## Search over pressure for a target density of ZnCu (CsCl type)

Calculations with PBE in VASP 6.6.1 were used to find at which pressure the density of ZnCu (CsCl type) came to 8.491 g/cm³, within 0.030 g/cm³. No runs were possible at settings other than 0, 2.5, 5, 7.5 and 10 GPa.

At 0 GPa, the first result was 8.180 g/cm³. At this point the result was too low. It is known that pressure raises the density, so the search moved to 2.5 GPa. This gave 8.352 g/cm³. From the last two runs, a linear estimate placed the target near 4.5 GPa. The closest setting that could be used was 5 GPa, where the value was 8.511 g/cm³. Since this lay within the tolerance, the search was complete.